To find the share of Sn replaced by C that brings the volume per atom of Sn (diamond) to 5.08 Å³ (tolerance 1.00 Å³), we ran a series of r2SCAN calculations in the unnamed code. Only the settings 0, 12.5, 50, 87.5 and 100 % are accessible in the present set of runs.

At 87.5 %, the initial calculation yields 8.09 Å³. This is too high. Since one run does not show which direction to take, a second run was made at 12.5 %, giving 29.74 Å³.

A straight line through the last two runs reaches the target at about 98 %. The nearest available setting, 100 %, gives 5.64 Å³. The result agrees with the target of 5.08 Å³ within the tolerance, so the search stopped here.